The strain along [010] under uniaxial stress at which MgSnO2 (P2_1/m) reaches a desired volume per atom

At which strain along [010] under uniaxial stress does the volume per atom of MgSnO2 (P2_1/m) reach 15.87 Å³, within 0.01 Å³? Calculations with PBEsol in Quantum ESPRESSO answer this. We can compute the crystal only at -1, -0.5, 0, +0.5 and +1 %.

The search opens at +1 % with a result of 15.97 Å³. The current value is too high. It is known that stretching a crystal usually gives it more volume, so the search shifts to +0.5 % and finds 15.92 Å³. A linear estimate places the target around 0.00 %. We take the nearest setting, 0 %, and obtain 15.87 Å³. The value falls inside the tolerance around the target, which ends the search after three runs.